**Finding a wanted minimum direct gap among sheets that contain germanium**

This section searches 12 sheets that contain germanium for a crystal with a minimum direct gap of 0.54 eV, allowing a deviation of 0.03 eV. Calculations with rev-vdW-DF2 in VASP 6.6.1 are carried out for one candidate after another.

From earlier calculations, the mean nearest-neighbour distance is known for every candidate. The values are shown below.

```
candidate            form  mean nearest-neighbour distance (Å)
Ge2Bi2Se5    single layer                               2.8436
Sc2Ge2Se5    single layer                               2.7201
GeSnPCl          2 layers                               2.5246
Ge5Sn3Se4S4      2 layers                               2.5377
Ge2PBr       single layer                               2.4998
La2GeBr2         2 layers                               3.0702
Ge5Sn3Se5S3  single layer                               2.5595
GeO              3 layers                               2.0825
GeSnBi4Te8       2 layers                               3.0621
ScGeSbSe4    single layer                               2.6982
Ge4Se3S      single layer                               2.5078
Ge6Sn2Se5S3  single layer                               2.5325
```

Earlier results for sheets that contain germanium show that those with a larger mean nearest-neighbour distance mostly have a smaller minimum direct gap. This guides the choice of candidates.

Starting with Sc2Ge2Se5, the search obtains a minimum direct gap of 0.97 eV.

This is too high, so the next candidate should have a larger mean nearest-neighbour distance: La2GeBr2, with 3.0702 Å. It gives 0.45 eV.

A straight line through the last two results places the target at a mean nearest-neighbour distance of about 3.0096 Å. Of the remaining candidates, GeSnBi4Te8 comes nearest, with 3.0621 Å, and it gives 0.55 eV.

That result is within the tolerance, so this is the crystal that was sought.